In this example we have 10 crystals that contain aluminium and want to find one whose band gap is 0.6 eV, within 0.1 eV. The band gap is calculated for one candidate at a time, using r2SCAN in the unnamed plane-wave code.

The table below lists the mean nearest-neighbour distance of all candidates, taken from calculations done earlier.

\begin{tabular}{lrr}
\hline
candidate & structure & mean nearest-neighbour distance (Å) \\
\hline
AlAgHg2Te4 & I-42m & 2.711 \\
AlCoCuRu & P4mm & 2.487 \\
AlGaIn4Sb6 & P3m1 & 2.760 \\
Al2In3P5 & Imm2 & 2.426 \\
GaAl3N4 & Pm & 1.894 \\
AlGaIn2AsP3 & Pmm2 & 2.439 \\
Al7Si & P4/mmm & 2.789 \\
Al3Fe4 & I4/mmm & 2.504 \\
Ba2Al3InO8 & P3 & 1.925 \\
Al3CoRh & P3m1 & 2.457 \\
\hline
\end{tabular}

We can let earlier results guide the search. Among crystals that contain aluminium, those with a larger mean nearest-neighbour distance have mostly shown a smaller band gap.

The first candidate is Al7Si, and the calculation gives a band gap of 0.0 eV.

This is too low, so we next try a crystal with a smaller mean nearest-neighbour distance: AlAgHg2Te4, whose mean nearest-neighbour distance is 2.711 Å. It gives 0.5 eV.

With this result we have found the crystal we were after, and no further calculations are needed. In total, the search for 0.6 eV took two runs.